At which biaxial strain in the (10-10) plane does YRu3Si2 (P6/mmm) have a density of 8.027 g/cm³? We accept a deviation of 0.020 g/cm³. The calculations use PBEsol in VASP. You can run the calculation at -3, -1.5, 0, +1.5 and +3 %, but at no other setting.

First we calculate at 0 %. This gives 7.895 g/cm³.
The value so far is too low. Since stretching a crystal usually lowers its density, we move to -3 %. It gives 8.133 g/cm³.
We draw a straight line through the last two results. It meets the target at about -1.7 %. We run at -1.5 %, the closest setting we have, and get 8.015 g/cm³.
We are close enough to 8.027 g/cm³ now, so we stop. In total we made three runs.